The question is at which share of Br replaced by Cl the volume per atom of CsSnBr3 (Pnma) comes to 32.99 Å³, within 0.20 Å³. It is settled by PBEsol calculations run in GPAW. We can run at 0, 16.7, 58.3, 91.7 and 100 %, nothing in between.

A first calculation at 100 % yields 30.83 Å³.

Result too low at the extreme setting used first. Only one side is left to try, starting with 91.7 %: 31.21 Å³.

Following a straight line through the last two runs, about 52.8 % should hit the target. At 58.3 %, the nearest setting available, the result is 32.91 Å³.

The search ends with this run, as the result lies within the tolerance.